This section searches 10 crystals that contain boron for a formation energy of -0.536 eV/atom within 0.040 eV/atom, calculating one candidate after another with rev-vdW-DF2 in VASP. Values of mean nearest-neighbour distance for the candidates, from earlier calculations:

| candidate | mean nearest-neighbour distance (Å) |
|---|---|
| AuBNCl (P3m1) | 1.76 |
| B6PN5 (R32) | 1.50 |
| AlB2As3 (Cmcm) | 2.03 |
| In3B3AsN5 (P3m1) | 1.83 |
| AlB3As2N6 (P3m1) | 1.77 |
| ScGa3B2N6 (P3m1) | 1.82 |
| B3SbN2 (C2/m) | 1.63 |
| BSbN2 (P-62m) | 1.68 |
| Al3B5N8 (P-6m2) | 1.61 |
| AlBP2 (P3m1) | 2.16 |

Earlier results for crystals that contain boron show that those with a larger mean nearest-neighbour distance mostly have a higher formation energy. This guides the choice of the next candidate.

The first candidate is AlB3As2N6, with a formation energy of -0.209 eV/atom. Since the value lies above the target, B3SbN2 is chosen for its smaller mean nearest-neighbour distance of 1.63 Å. It yields -0.332 eV/atom. The result exceeds the target. The next candidate has a smaller mean nearest-neighbour distance: B6PN5 (1.50 Å), giving -0.888 eV/atom. A linear estimate gives about 1.58 Å for the mean nearest-neighbour distance required. Among the candidates not yet calculated, Al3B5N8 is closest at 1.61 Å. Its result is -0.560 eV/atom. With this result the crystal matches the target of -0.536 eV/atom within the tolerance, and the search stops.